At what biaxial strain in its plane does the electron affinity of HfSe2 (single layer) come to 4.965 eV, within 0.005 eV? To find out, we ran PBEsol calculations in ABINIT at several settings. The settings open to us are 0, +1, +2 and +4 %, and no runs are possible in between.

The first run, at 0 %, gives 5.017 eV. Since the extreme setting we began with gave a value that was too high, the search could only proceed in one direction. Running +1 % next gave 4.990 eV. From a straight line through the previous two points, the target should lie at roughly +1.9 %. Running at the nearest setting, +2 %, gives 4.965 eV. That is close enough to the target of 4.965 eV, and no further runs are needed.